At what pressure does the lattice parameter c of Ba2N (R-3m) reach 22.806 Å, within 0.050 Å? We answer this with calculations using r2SCAN in VASP. Only the following settings are available for runs: 0, 0.5, 1 and 2 GPa.

Starting at 0 GPa, we find 22.907 Å. Because pressure usually shortens the lattice parameters, a result that is too high points toward 0.5 GPa. Running at 0.5 GPa, we obtain 22.662 Å. The available settings 0 GPa and 0.5 GPa are neighbours, and the target of 22.806 Å lies between their results, yet neither result is within the tolerance. The closest of the two is 0 GPa, with 22.907 Å. A straight line between the two results reaches the target at about 0.21 GPa.